A search over point defects in crystals that contain oxygen for a given change in volume per atom

We want to find, among 13 point defects in crystals that contain oxygen, one with a change in volume per atom of 8.1 %, give or take 0.6 %. I calculate the change in volume per atom with PBEsol in GPAW 26.7.0 for one candidate after the other. Here is the distance to the site's neighbours of each candidate, as known from earlier calculations:

```
candidate	crystal structure	defect	mean distance to neighbours (Å)
Ba2ZrHfO6	P4/mmm	Ni-doped, cell of 40 atoms	1.966
ZrTi3O8	C222	In-doped, cell of 36 atoms	2.149
ScAlO3	R3m	Ti-doped, cell of 35 atoms	2.061
HfWO5	Pmm2	10% N	2.027
Mg2Ti3O8	P6_3mc	Bi-doped, cell of 26 atoms	2.160
SrSnO3	Imma	16.7% Cl	2.673
BaFe2PbO6	P4/mmm	8.33% F	2.178
La2O3	P-3m1	Ce-doped, cell of 30 atoms	2.470
K2CdSe2O6	R-3m	Bi-doped, cell of 44 atoms	2.003
W3MoO12	P4mm	4.17% N	1.709
ScAl2InO6	R3	Ti-doped, cell of 40 atoms	2.059
MgIn4CdO8	F-43m	12.5% H	2.248
SiGeO4	Cmmm	Cl-doped, cell of 24 atoms	2.353
```

In earlier results for point defects in crystals that contain oxygen, the ones with a larger distance to the site's neighbours were mostly also the ones with a larger change in volume per atom, and that guided the order of the search.

1. The first candidate was Ti-doped ScAl2InO6, with a change in volume per atom of -0.5 %.
2. The result lies below the target. The next candidate was Cl-doped SiGeO4, with a larger distance to the site's neighbours of 2.353 Å, and it gave 14.5 %.
3. A straight line through the last two results puts the target at a distance to the site's neighbours of about 2.228 Å. Of the candidates left, MgIn4CdO8 with 12.5% H comes nearest, at 2.248 Å, and it gave 1.8 %.

To answer your question: we did not find a match. The rule guiding the search, together with what we have computed, puts the distance to the site's neighbours of the wanted crystal somewhere from 2.248 Å to 2.353 Å. None of the candidates we have not yet tried lies in that window. The nearest result was that of MgIn4CdO8 with 12.5% H, with 1.8 %.